For HfSnSe3S (P3m1), the density depends on the biaxial strain in the (0001) plane. Runs with r2SCAN+D3(BJ) in VASP find the biaxial strain in the (0001) plane that gives 6.415 g/cm³, within 0.020 g/cm³. Runs are possible only at -2, -1, 0, +1 and +2 %.

At +2 %, the first run gives 6.143 g/cm³. Result so far: too low. From physics, stretching a crystal usually lowers its density. The search therefore continues with +1 %, which gives 6.225 g/cm³. The last two runs define a straight line. It meets the target near -1.3 %. The closest setting is -1 %, which gives 6.402 g/cm³. This lies within the tolerance. The search is complete after three runs.